Calculations with r2SCAN in VASP were used to determine at which share of Zr replaced by Sn the density of ZrO2 (P4_2/nmc) came to 6.6 g/cm³, within 0.1 g/cm³. The calculations were restricted to the settings 0, 25, 50, 75 and 100 %, and no other values were accessible.

At 100 %, the first run gave 7.3 g/cm³.

At the outermost setting the value was too high. This left the settings on one side only, and of these 50 % was taken next. It gave 6.6 g/cm³. That value was close enough to 6.6 g/cm³, and no further runs were made. In total the search took two runs.